At which thickness of a film with (110) faces does the mean nearest-neighbour distance of MgO (rock salt) come to 2.0730 Å? The tolerance is 0.0001 Å. To answer this, I ran rigid-ion Morse calculations in LAMMPS 22 Jul 2025. The set of possible settings is 4.5, 10.5, 16.5 and 22.5 Å, and no others can be run.

The search begins at 16.5 Å. Here the result is 2.0885 Å. The result is above the target. With only one run, the direction is not yet known. A second run at 10.5 Å gives 2.0733 Å.

The value moved toward the target, but it did not reach it. So I went further, to 4.5 Å. The result is 2.0730 Å. The target of 2.0730 Å is met within the tolerance. The search took three runs.

The following table gives each run in the order of calculation.

```
thickness (Å),mean nearest-neighbour distance (Å)
16.5,2.0885
10.5,2.0733
4.5,2.0730
```